## Finding a target elastic constant C11 among crystals of space group P-3m1

Calculations in UPET with PET-OMat-S give the elastic constant C11 of one candidate at a time. The search covers 11 crystals of space group P-3m1. The target is 85 GPa, within 10 GPa. Earlier calculations give the mean nearest-neighbour distance of each candidate. The table lists them.

```
candidate    mean nearest-neighbour distance (Å)
Co5AuSn6                                   2.563
NbMnBi2                                    2.863
MnCoTe2                                    2.694
SrMg2Bi2                                   3.075
MgNi2O3                                    2.113
HfWN2                                      2.231
Nb4V2C3                                    2.138
Ti3Ta3Al2C4                                2.267
ZrTa2N3                                    2.218
MgHfAg2Se4                                 2.530
MnFeTe2                                    2.650
```

Among crystals of space group P-3m1, a larger mean nearest-neighbour distance mostly goes with a lower elastic constant C11. Earlier results show this. We use it to pick the next candidate.

Candidate one is HfWN2. Its calculated elastic constant C11 is 479 GPa.

Too high. We move to a larger mean nearest-neighbour distance and pick SrMg2Bi2 (3.075 Å). The result is 59 GPa.

That is too low. So a crystal with a smaller mean nearest-neighbour distance comes next: NbMnBi2, whose mean nearest-neighbour distance is 2.863 Å. It gives 64 GPa.

This falls short. A smaller mean nearest-neighbour distance should help, so MnCoTe2 is tried. Its mean nearest-neighbour distance is 2.694 Å, its result 88 GPa.

The result matches 85 GPa within the tolerance. The search among the crystals stops here.